Finding the biaxial strain in the (001) plane at which CrMoN2 (Pmm2) has the required volume per atom

At which biaxial strain in the (001) plane does the volume per atom of CrMoN2 (Pmm2) reach 9.171 Å³, within 0.020 Å³? This is answered with PET-OMat-S calculations in UPET. The accessible settings are limited to -1, 0, +1 and +2 %, and no intermediate values can be run.

Starting at +2 %, the result is 9.414 Å³. Because stretching a crystal usually gives it more volume, a value that is too high indicates which side to search next. The choice is 0 %, giving 9.173 Å³. Here the result falls within the tolerance, which concludes the search.